Which thickness of a film with (11-20) faces gives ScZnInO4 (R3m) a mean nearest-neighbour distance of 2.009 Å, within 0.002 Å, is determined here by calculations with MACE-MPA-0 in MACE 0.3.16. Runs could be performed at 3.4, 5.1, 6.8 and 8.5 Å and at no other settings.

Starting at 3.4 Å, the value obtained is 1.988 Å. With the first run placed at the extreme end of the range and its result too low, the search could only move in one direction. 6.8 Å was therefore tried next, giving 2.009 Å. The result falls within the tolerance, which concluded the search.